Picking one of the films that contain aluminium by its surface energy

The task is to find, among 12 films that contain aluminium, a crystal whose surface energy is 0.971 J/m² to within 0.030 J/m². Each candidate is calculated in turn with EAM, using LAMMPS. From earlier calculations we know the mean nearest-neighbour distance of each candidate, and these values are collected in the table that follows.

```
candidate        crystal structure    film  mean nearest-neighbour distance (Å)
Al5Cu(100)                    Cmmm   7.9 Å                               2.6085
AlFeCo2(110)                P4/mmm   8.1 Å                               2.4590
AlCu8(100)                  I4/mmm   7.6 Å                               2.5314
Al3Cu(11-20)                  R-3m   5.7 Å                               2.5761
ZrAl2(10-10)              P6_3/mmc  13.7 Å                               2.7796
AlAg(10-10)                  P-3m1   7.7 Å                               2.8125
Al2CoNi2(010)                 Imm2   5.3 Å                               2.4516
Al2Pd(111)            antifluorite  17.2 Å                               2.5820
AlCu2Ag2(11-20)                R3m   4.2 Å                               2.6063
Al2CuAg2(001)                 C2/m  13.9 Å                               2.7601
Al4Ag3(11-20)                  R3m   7.3 Å                               2.7809
AlCoCu(11-20)                 P3m1   6.7 Å                               2.5206
```

Since earlier results for films that contain aluminium show that those with a larger mean nearest-neighbour distance mostly have a lower surface energy, we let the mean nearest-neighbour distance guide our choice.

The calculation for Al2CoNi2(010), our first candidate, yields 2.409 J/m². The result lies above the target. Following the rule of thumb, we pick a crystal whose mean nearest-neighbour distance is larger, namely AlAg(10-10) (2.8125 Å), and obtain 0.972 J/m². The search among the crystals is complete, since this one meets the target of 0.971 J/m².